Among 10 crystals that contain silicon, we look for one with a formation energy of −0.70 eV/atom within 0.09 eV/atom. PBE calculations in VASP 6.6.1 handle one candidate after the other.

The table below shows the mean nearest-neighbour distance of each candidate, as found in earlier calculations.

| candidate | structure | mean nearest-neighbour distance (Å) |
|---|---|---|
| CoNi2PtSi4 | Pm | 2.3062 |
| Si2C3 | R3m | 1.7548 |
| Hf2SiGeO8 | R3m | 1.7299 |
| WSiGe | Amm2 | 2.6378 |
| Zr4Hf3Si | Pmm2 | 2.9982 |
| GaSi | I-4m2 | 2.6113 |
| Hf2CoNi3Si4 | C222 | 2.3814 |
| Ti3Si3N8 | P-6 | 1.7991 |
| CdSi2PbO7 | C2 | 1.7465 |
| Si2GeSn3O12 | P1 | 1.7538 |

In earlier results, crystals that contain silicon whose mean nearest-neighbour distance is larger mostly show a formation energy that is higher. The choice of candidates relies on this. Hf2SiGeO8 comes first and gives a formation energy of −2.79 eV/atom. That is too low, so the next candidate has a larger mean nearest-neighbour distance: WSiGe, at 2.6378 Å. It gives −0.10 eV/atom. From a straight line through the last two points, the target lies at a mean nearest-neighbour distance near 2.4353 Å. The nearest remaining crystal, Hf2CoNi3Si4 at 2.3814 Å, returns −0.75 eV/atom. This crystal reaches the target of −0.70 eV/atom within the tolerance, and the search stops.